We search for the share of Cd replaced by Hg that brings the lattice parameter a of CdS (rock salt) to 5.456 Å within 0.003 Å, using WC in Quantum ESPRESSO 7.5. The setup permits calculations at 0, 25, 50, 75 and 100 % and at no other settings.

Starting at 0 %, the result is 5.412 Å. Because the first run sits at an end of the range and falls short, the search continues on the one remaining side. Setting 50 % follows and yields 5.442 Å.

A linear estimate from the last two results points to roughly 73 %, so the next run goes to 75 %, the closest available setting, and returns 5.455 Å. That result meets the tolerance, and the search ends after three runs.